To find which of 16 crystals of space group R3m that contain arsenic reaches a transverse speed of sound of 2.646 km/s, to within 0.060 km/s, the candidates go through PET-OMAD-S calculations in UPET one at a time.

Each candidate's mean nearest-neighbour distance has been calculated before. The values are as follows.

<table>
<tr><th>candidate</th><th>mean nearest-neighbour distance (Å)</th></tr>
<tr><td>In2AsP</td><td>2.57</td></tr>
<tr><td>In4BSb4As</td><td>2.60</td></tr>
<tr><td>In8SbAs4P3</td><td>2.60</td></tr>
<tr><td>In5As2PN2</td><td>2.36</td></tr>
<tr><td>Al2Ga2InAs5</td><td>2.47</td></tr>
<tr><td>InBAs2</td><td>2.23</td></tr>
<tr><td>Al3InBAs5</td><td>2.37</td></tr>
<tr><td>InCdAsS</td><td>2.56</td></tr>
<tr><td>Al4AsP3</td><td>2.38</td></tr>
<tr><td>In5Sb4As</td><td>2.76</td></tr>
<tr><td>Al3InAs4</td><td>2.47</td></tr>
<tr><td>Al5B2As7</td><td>2.29</td></tr>
<tr><td>Ga4SbAs2P</td><td>2.44</td></tr>
<tr><td>AlBAs2</td><td>2.18</td></tr>
<tr><td>GaBAs2</td><td>2.17</td></tr>
<tr><td>Ga2In3Sb4As</td><td>2.66</td></tr>
</table>

Within crystals of space group R3m that contain arsenic, earlier results link a larger mean nearest-neighbour distance to a lower transverse speed of sound in most cases. That link steers the choice.

1. We begin with In8SbAs4P3. Its transverse speed of sound comes out as 2.214 km/s.
2. The value falls short, which calls for a smaller mean nearest-neighbour distance. Next comes Al2Ga2InAs5, with 2.47 Å, and it yields 2.622 km/s.

This crystal meets the target, and the search stops here.